**A target volume per atom among crystals of two elements**

The search covers 16 crystals of two elements for a volume per atom of 12.9 Å³, within 0.9 Å³. Each candidate is run separately with PBE in VASP.

Already known for all candidates is the mean atomic mass:

```
candidate   structure  mean atomic mass (u)
ZrB2           I4/mcm                    38
MoH4           P6/mmm                    20
Cd4Se            Cmmm                   106
Si4C            P-3m1                    25
Ti3Si8            P-1                    33
InAg2        fluorite                   110
Ti2Sn          P4/nmm                    71
CdS2             C2/m                    59
Si3Sn4            R32                    80
Sn3S5             R32                    65
Be2Se           P-4m2                    32
Li3Si        P6_3/mcm                    12
AuBi5             P-1                   207
Mo3Pb      Cu3Au type                   124
ZrBr3       ReO3 type                    83
TaAl5           P-62m                    53
```

For crystals of two elements, earlier results suggest that the volume per atom is mostly larger where the mean atomic mass is higher, so the choice follows the mean atomic mass.

The search starts with InAg2, which gives 23.2 Å³. This is too high. The next candidate should have a lower mean atomic mass. TaAl5, at 53 u, gives 16.5 Å³. The linear estimate from the last two results is a mean atomic mass of about 22 u. The closest remaining candidate is MoH4, at 20 u: 7.3 Å³. Linear estimate: a mean atomic mass of about 40 u. Nearest remaining candidate ZrB2 (38 u), result 12.3 Å³. That matches the target of 12.9 Å³, so this is the crystal sought, found after four runs.